Among 11 crystals that contain tungsten, one with a density of 7.49 g/cm³ is sought. The tolerance is 0.10 g/cm³. Candidates are calculated one after another with LDA in GPAW 26.7.0.

Each candidate appears below with its known mean atomic mass.

| candidate | structure | mean atomic mass (u) |
|---|---|---|
| WMoSe3S | Cm | 91 |
| BeWO4 | F-43m | 43 |
| HfZn6W | P4/mmm | 94 |
| ReWO6 | P4/mmm | 58 |
| WMoTe2S2 | P-6m2 | 100 |
| ZrZn6W | P4/mmm | 83 |
| Nb4WSi | P4/mcc | 97 |
| TiNbW2Si4 | Pmm2 | 78 |
| TiZn6W | P4/mmm | 78 |
| WMoSi4 | P4/mmm | 65 |
| WC | rock salt | 98 |

Among crystals that contain tungsten, a higher mean atomic mass mostly goes with a higher density. The search uses this to pick candidates.

The first candidate is Nb4WSi. Its density comes out as 9.69 g/cm³. This is above the target. The next crystal is ZrZn6W, whose mean atomic mass of 83 u is lower. It gives 9.72 g/cm³. The value for ZrZn6W moved away from the target. This shows that the mean atomic mass is only part of the picture. The search proceeds. As the result is too high, WMoSi4 was taken next because of its lower mean atomic mass, 65 u, and it gives 8.27 g/cm³. The last two results define a straight line. It reaches the target at a mean atomic mass of about 55 u. ReWO6 is nearest among those left, at 58 u, and it gives 7.44 g/cm³. This is within the tolerance. This crystal is the one sought.